So we have 11 crystals that contain carbon to pick from. Target band gap: 1.7 eV, tolerance 0.1 eV. Calculations are r2SCAN+SOC in VASP, one crystal at a time. One thing to know: the crystal structures came from an earlier relaxation with PBEsol. First, the mean atomic mass. We already have it for all of them:

```json
[
  {"candidate": "GePb2C (R3m)", "mean atomic mass (u)": 124.8},
  {"candidate": "SiC (zinc blende)", "mean atomic mass (u)": 20.0},
  {"candidate": "TiC (zinc blende)", "mean atomic mass (u)": 29.9},
  {"candidate": "ScCN2F (Cmcm)", "mean atomic mass (u)": 20.8},
  {"candidate": "TaC (zinc blende)", "mean atomic mass (u)": 96.5},
  {"candidate": "BiCN2F (Cmcm)", "mean atomic mass (u)": 53.6},
  {"candidate": "Si4GeSnC2 (Pm)", "mean atomic mass (u)": 41.0},
  {"candidate": "LaCN2F (Cmcm)", "mean atomic mass (u)": 39.6},
  {"candidate": "NdCN2F (Cmcm)", "mean atomic mass (u)": 40.7},
  {"candidate": "SiGe2C (Pmn2_1)", "mean atomic mass (u)": 46.3},
  {"candidate": "SnC (zinc blende)", "mean atomic mass (u)": 65.4}
]
```

Earlier results on crystals that contain carbon tell us something. Mean atomic masses and band gaps mostly move in opposite directions there. A higher mean atomic mass points to a smaller band gap. That guides the search.

Let's begin with TiC. We get 0.7 eV. The value is too low, so we move to a lower mean atomic mass. We take SiC (20.0 u) and get 1.7 eV. That matches 1.7 eV. This is the one. It took two runs.